The goal is a volume per atom of 15.43 Å³ for BeSe (zinc blende), within 0.10 Å³. We change the share of Se replaced by S and calculate the volume per atom with PET-OMAD-S, using UPET 0.3.1. You can run the calculation at 0, 25, 50, 75 and 100 %, but at no other setting.

We start at 75 %. The result is 14.82 Å³. This falls short of the target. One point is not enough to choose a direction. At 100 % we get 14.17 Å³. A linear estimate from the last two runs gives about 52 %. The nearest setting available is 50 %. There we get 15.49 Å³. That meets the target of 15.43 Å³. No more runs are needed.

For reference, the table below lists the runs in the order in which they were carried out.

| share replaced (%) | volume per atom (Å³) |
|---|---|
| 75 | 14.82 |
| 100 | 14.17 |
| 50 | 15.49 |